The aim was to find the pressure at which the change in volume per atom of AlB7P8 (P-6m2) came to −11.3 %, within 0.4 %. The runs used PET-MAD-S 1.6+D3(BJ) in UPET. Only a fixed set of settings was available for the simulations: 1.5, 3, 4.5 and 6 GPa.

Starting at 3 GPa, the calculation returned −8.5 %. That was too high, and a single run could not show which way to go, so a second run followed at 6 GPa. It gave −13.6 %.

The last two runs, joined by a straight line, pointed to roughly 4.6 GPa. At 4.5 GPa, the closest setting on offer, the result was −11.4 %. That was close enough to −11.3 %, and the search ended after three runs.